Task for TaWN2 (Imm2): tune the shear strain between [100] and [001] until the Fermi velocity hits 5.271 ×10⁵ m/s, within 0.005 ×10⁵ m/s. All runs use PBE in VASP. The only settings we can calculate are 0, +2.25, +4.5 and +6.75 %.

Starting point 0 %. Result: 5.361 ×10⁵ m/s.

The first run sits at an end of the available settings and comes out too high. That leaves settings on one side only. Next is +4.5 %, which gives 5.327 ×10⁵ m/s.

We continue in the same direction, to +6.75 %, since the last step falls short. Result: 5.268 ×10⁵ m/s.

Done after three runs: +6.75 % yields 5.268 ×10⁵ m/s, close enough to 5.271 ×10⁵ m/s.

For exactly 5.271 ×10⁵ m/s, interpolation between runs suggests about +6.64 %.